## Crystals that contain gallium: a search by band gap

Task: among 10 crystals that contain gallium, find one with a band gap of 4.90 eV, within 0.10 eV. Each candidate is calculated in turn with mBJ in VASP 6.6.1. All structures had been relaxed with PBE first. That is a different method from the one used here. For every candidate, the mean atomic mass is already available:

| candidate | mean atomic mass (u) |
|---|---|
| Ga2Ag2SeS3 (C2) | 66.3 |
| GaAlAs2 (F-43m) | 61.6 |
| AlGaBiP (Pmm2) | 84.2 |
| AlGa2InO6 (R3) | 37.7 |
| GaInO3 (R32) | 46.5 |
| Al3GaP4 (P-43m) | 34.3 |
| GaIn3O6 (R3) | 51.0 |
| ScGaBN3 (P3m1) | 27.9 |
| Li4AlGa2InO8 (C2) | 27.3 |
| Cs2GaAgF6 (Fm-3m) | 55.7 |

We choose by mean atomic mass. For crystals that contain gallium, a higher mean atomic mass has mostly gone with a smaller band gap.

The calculation for GaIn3O6 comes first. It gives a band gap of 3.12 eV.

The result is below the target. We pick a crystal with a lower mean atomic mass. This is ScGaBN3, at 27.9 u. It gives 3.29 eV.

Below the target. The next candidate, Li4AlGa2InO8, has a lower mean atomic mass of 27.3 u. It gives 4.82 eV.

So this is the crystal we wanted. It meets 4.90 eV.